Calculations with PBEsol in VASP are used to find the share of Au replaced by Ag at which the volume per atom of MgAu (CsCl type) comes to 17.262 Å³, allowing a deviation of 0.020 Å³. Calculations can be performed only at the following settings: 0, 25, 50, 75 and 100 %.

The search begins at 50 %, where the value obtained is 17.406 Å³.

As the result is too high and its dependence on the setting is not yet known, a second run is carried out at 75 %. The value obtained is 17.526 Å³.

A linear estimate from the last two results places the target near 20 %. The run is therefore made at 25 %, the closest setting available, and yields 17.308 Å³.

The last step went in the right direction but not far enough. The next run, at 0 %, gives 17.251 Å³.

This result agrees with the target of 17.262 Å³ within the tolerance, and the search ends after four runs.

An interpolation between the runs places the exact value of 17.262 Å³ at approximately 4.8 %.